The question here is what pressure brings the static permittivity of Sr2H2BrCl (P4mm) to 7.53, to within 0.10. Calculations with PBEsol in VASP 6.6.1 answer it. Calculations were possible at 0, 4, 8, 12 and 16 GPa, and at no other settings.

At 12 GPa the result is 7.16.

The value is below the target, but one run says nothing about the slope. A second run at 8 GPa gives 7.47. That is within the tolerance, so the search stops here.